Lattice parameter c of Ni3PtGe4 (Pm) as a function of share of Ni replaced by Co

At which share of Ni replaced by Co does the lattice parameter c of Ni3PtGe4 (Pm) reach 6.0375 Å, within 0.0100 Å? We answer this with PET-OMat-S calculations in UPET 0.3.1. Calculations are available only at 0, 33.3, 66.7 and 100 %.

Starting at 0 % gives 5.9849 Å. An end setting was tried first, and its result fell below the target. Settings on one side are left, so 66.7 % is run next, yielding 6.0657 Å. The linear estimate is about 43 %. Its nearest available setting, 33.3 %, returns 6.0016 Å. No available setting reaches the target of 6.0375 Å within tolerance. The results for the neighbours 33.3 % and 66.7 % lie on either side, with 66.7 % closest at 6.0657 Å. A straight line between them meets the target at about 52 %.

Below, each run is listed in the order in which it was made.

```
share replaced (%)	c (Å)
0	5.9849
66.7	6.0657
33.3	6.0016
```